We ask at which biaxial strain in the (0001) plane the volume per atom of InF3 (R-3c) reaches 15.05 Å³, within 0.04 Å³, and answer with MACE-MPA-0+D3(BJ) calculations in MACE. Runs are available at -3, -2, -1 and 0 % and at no other setting.

The first run, at 0 %, gives 15.38 Å³. The value so far is too high. Since stretching a crystal usually gives it more volume, the search moves to -1 %, which gives 15.17 Å³. Drawing a straight line through the last two results places the target near -1.6 %. We take -2 %, the nearest setting we can use, and obtain 14.95 Å³. The search ends without a suitable setting. The target of 15.05 Å³ lies between the results for -2 % and -1 %, which are neighbours, but neither falls within the tolerance. The closest is -2 %, with 14.95 Å³, and a straight line between the two results reaches the target at about -1.5 %.